Which of the crystals of space group Fm-3m has the wanted density

Among 10 crystals of space group Fm-3m, we look for one that reaches a density of 6.080 g/cm³, within 0.200 g/cm³, calculating each candidate with PET-OMat-S in UPET 0.3.1.

The following table shows the mean atomic mass, known in advance for every candidate.

\begin{tabular}{lr}
\hline
candidate & mean atomic mass (u) \\
\hline
TiCu3 & 59.6 \\
Ba2MnMoO6 & 52.2 \\
K2AgSbCl6 & 52.1 \\
Cs2TlNiF6 & 64.3 \\
TaMo3 & 117.2 \\
Ba2CaMoO6 & 50.7 \\
Cs2RbAsBr6 & 90.6 \\
K2NaSbCl6 & 43.6 \\
BaLaNi2S6 & 58.6 \\
Fe3Ni & 56.6 \\
\hline
\end{tabular}

Earlier results for crystals of space group Fm-3m show that those with a higher mean atomic mass mostly have a higher density, and this guides the choice of the next candidate.

The search starts with Fe3Ni, whose density comes out as 8.177 g/cm³.

Since the value is too high, we choose K2NaSbCl6, with a lower mean atomic mass of 43.6 u. The calculation gives 2.310 g/cm³.

A linear estimate gives a mean atomic mass of about 52.0 u. K2AgSbCl6 comes nearest among the remaining candidates, with 52.1 u, and its result is 2.824 g/cm³.

Too low, so we pick a crystal with a higher mean atomic mass, namely Ba2MnMoO6 at 52.2 u. It yields 6.083 g/cm³.

This value meets the target of 6.080 g/cm³, so the search has found its crystal.